### Effective hole mass of CaBr2 (rutile) as a function of pressure

Using VASP with r2SCAN, runs for CaBr2 (rutile) at different values of pressure are made until the effective hole mass comes within 0.009 mₑ of 1.502 mₑ. Only 0, 1, 2 and 3 GPa are available as settings for the runs.

The search starts at 0 GPa, which gives 1.677 mₑ. With the starting run at the edge of the range and its value too high, all remaining candidates lie on one side. Result for 2 GPa: 1.546 mₑ. A straight line through the last two runs reaches the target near 2.7 GPa. The nearest available setting is 3 GPa, which gives 1.497 mₑ. This meets the tolerance. Search finished.